A target mean nearest-neighbour distance among crystals of space group P4/mbm

The task is to find, among 13 crystals of space group P4/mbm, a crystal whose mean nearest-neighbour distance is 2.0527 Å within 0.0500 Å. The calculations use PBEsol in Quantum ESPRESSO 7.5. They are done one candidate at a time.

For each candidate, the mean atomic mass is already known:

```
candidate,mean atomic mass (u)
CsPbI3,144.16
NaTaO3,50.39
SrZrO3,45.37
Ta3B2,112.89
La2InNi2,102.01
LaB4,36.43
YB4,26.43
V2Al5,33.83
Ta3Be2,112.17
Ca3Hg2,104.28
La2MgGe2,89.48
KScI2N2,60.98
Sr2MgWO6,47.94
```

The trend holds within crystals of space group P4/mbm. Earlier results link a higher mean atomic mass to a larger mean nearest-neighbour distance in most cases. So the mean atomic mass guides the choice.

First candidate: Ta3Be2, with a mean nearest-neighbour distance of 2.3570 Å.

The result is too high. La2MgGe2 has a lower mean atomic mass, namely 89.48 u. It comes out at 2.8549 Å.

La2MgGe2 did not behave as the rule of thumb predicts. Its result is further from the target. The mean atomic mass is only part of the picture. We are above the target. We pick a crystal with a lower mean atomic mass. That is YB4, with 26.43 u, and it gives 1.8902 Å.

Linear estimate from the last two results: mean atomic mass about 37.05 u. Closest remaining candidate LaB4 (36.43 u) gives 1.9598 Å.

Drawing a straight line through the last two results gives about 49.78 u for the mean atomic mass. Of those left, NaTaO3 (50.39 u) is nearest: 2.0858 Å.

The target was 2.0527 Å. This crystal meets it, so the search stops here.